I searched 13 crystals that contain lithium for a volume per atom of 18.0 Å³, allowing 0.6 Å³ either way, calculating one candidate at a time with r2SCAN+D3(BJ) in GPAW 26.7.0.

Here are the candidates with their mean atomic mass, which I had before the search.

\begin{tabular}{lrr}
\hline
candidate & structure & mean atomic mass (u) \\
\hline
Li3Ag & Fm-3m & 32 \\
LiCl & rock salt & 21 \\
Na3LiBr4 & P-43m & 49 \\
LiBiSCl2 & Cmcm & 64 \\
KLi2Sb & Heusler & 44 \\
LiPb & CsCl type & 107 \\
Li3In & Fm-3m & 34 \\
Li3N & P6/mmm & 9 \\
CsLiS & P4/nmm & 57 \\
LiAu & CsCl type & 102 \\
LiF & rock salt & 13 \\
Li2Te & antifluorite & 47 \\
Li3P & P6/mmm & 13 \\
\hline
\end{tabular}

Earlier results show that, among crystals that contain lithium, a higher mean atomic mass mostly goes with a larger volume per atom. This guided which candidate I tried next.

I calculated LiBiSCl2 first. The result was 21.7 Å³. Since the result was too high, the next candidate needed a lower mean atomic mass. I chose KLi2Sb, with 44 u, and got 22.5 Å³. With KLi2Sb the value moved away from the target, which the rule of thumb did not predict. The mean atomic mass is not the whole story, and I continued. Since the result was too high, the next candidate needed a lower mean atomic mass. I chose LiCl, with 21 u, and got 16.3 Å³. A linear estimate from the last two results points to a mean atomic mass of about 27 u. Among those left, Li3Ag with 32 u comes closest, and its result was 16.1 Å³. Li3Ag did not follow the rule of thumb: its result moved away from the target. So the mean atomic mass is only part of the picture, and the search continued. Since the result was too low, the next candidate needed a higher mean atomic mass. I chose Li3In, with 34 u, and got 17.7 Å³. That matches the target of 18.0 Å³ within the tolerance, which makes this crystal the one sought. The search took five runs.